Out of 10 crystals of three elements, which one has a band gap of 1.59 eV (within 0.06 eV)? To find out, we calculated the band gap for the candidates one after the other, using B1WC in VASP 6.6.1.

We start from the mean nearest-neighbour distances of the candidates, which were calculated before:

| candidate | structure | mean nearest-neighbour distance (Å) |
|---|---|---|
| MgZrN2 | R-3m | 2.22 |
| AlAgSe2 | I-42d | 2.45 |
| Zn2CdO3 | Cmc2_1 | 2.00 |
| MgHfN2 | R-3m | 2.20 |
| MnCdTe2 | P-4m2 | 2.75 |
| TiZnN2 | P3m1 | 1.97 |
| Sn2SeS3 | R-3m | 2.58 |
| HgCdTe2 | P3m1 | 2.80 |
| MgTiN2 | R-3m | 2.09 |
| Sn2TeS3 | R-3m | 2.62 |

Among crystals of three elements, earlier results show that a smaller band gap is mostly found where the mean nearest-neighbour distance is larger. This guided our choice. The first candidate is MgTiN2, and its band gap comes out as 1.39 eV. That falls short of the target. Moving to a smaller mean nearest-neighbour distance, we tried TiZnN2 at 1.97 Å, which gives 2.16 eV. A linear estimate based on the last two results gives a mean nearest-neighbour distance of about 2.06 Å. Of the remaining crystals, Zn2CdO3 is closest at 2.00 Å, and its result is 1.60 eV. So this is the crystal we were looking for.